The pressure at which the density of Ta2NbVO10 (Amm2) reaches 4.98 g/cm³, within 0.05 g/cm³, was determined by calculations with MACE-MPA-0 in MACE. Calculations are restricted to the settings 0, 5, 10, 15 and 20 GPa, and no others can be run.

At 0 GPa, the first run gave 4.65 g/cm³. The run so far gave a value that is too low, and pressure raises the density. This points towards 5 GPa, which was run next and gave 4.97 g/cm³. The tolerance is met by this value, so the search was concluded.